We have 12 crystals of three elements and want one whose Young's modulus is 411 GPa, give or take 20 GPa. The Young's modulus is calculated with PET-OMAD-S in UPET, one candidate at a time. For each candidate, the volume per atom is known from calculations done before. The values are:

```
candidate          volume per atom (Å³)
HfTiB4 (Immm)                       9.1
ZrHf2N4 (R3m)                      13.1
Si2As2O (Cmc2_1)                   19.6
HfGeTe (P4/nmm)                    20.8
Al4Sb3As (P-43m)                   27.5
Li8SeS3 (Pm-3m)                    15.6
Sc5InN6 (P2/m)                     11.4
ScSbS2 (C2/c)                      22.9
TiTaN2 (P-3m1)                     10.1
Al2CuAg (P-6m2)                    14.7
BaHfPt2 (Amm2)                     25.1
LiNbO2 (P6_3/mmc)                   9.4
```

In earlier results for crystals of three elements, those with a larger volume per atom have tended to show a lower Young's modulus, and we use that to choose the next candidate.

1. We began with BaHfPt2, whose Young's modulus comes out at 41 GPa.
2. That is too low, so we moved to a crystal with a smaller volume per atom: Sc5InN6, at 11.4 Å³. It gives 331 GPa.
3. The value is too low, so we went for HfTiB4, which has a smaller volume per atom of 9.1 Å³. It gives 510 GPa.
4. A straight line through the last two results puts the target at a volume per atom of about 10.4 Å³. Of the candidates left, TiTaN2 comes closest, with 10.1 Å³, and it gives 417 GPa.

So this is the crystal we were looking for, and the search ends after four runs.